The question addressed here is which of 12 crystals that contain chromium has an effective electron mass of 0.73 mₑ, within 0.06 mₑ. The effective electron mass is calculated with PBE in Quantum ESPRESSO, one candidate at a time.

Values of the band gap, known from earlier calculations, are tabulated below for all candidates.

\begin{tabular}{lrr}
\hline
candidate & structure & band gap (eV) \\
\hline
CrAgMoBiO8 & I-4 & 1.410 \\
Li2NbCr3O8 & R-3m & 0.318 \\
CrGaO3 & R3c & 1.474 \\
CrCuGe2O6 & R3 & 0.369 \\
CuCrO2 & R-3m & 0.995 \\
CsCrP2Se7 & C2 & 0.756 \\
ScCrO3 & R32 & 1.290 \\
CsLiCrO4 & F-43m & 2.846 \\
CrInO3 & R3c & 0.855 \\
CrSi2 & P6\_222 & 0.341 \\
CuCrO2 & C2/m & 1.278 \\
CaCrO4 & I4\_1/amd & 2.277 \\
\hline
\end{tabular}

Among crystals that contain chromium, a larger band gap has mostly gone with a larger effective electron mass in earlier results, and the search makes use of this. The first candidate is CuCrO2 (C2/m), whose effective electron mass comes out as 0.87 mₑ. This is too high, so a crystal with a smaller band gap is taken next: CuCrO2 (R-3m), whose band gap is 0.995 eV. It gives 0.75 mₑ. This identifies the crystal sought, after two runs.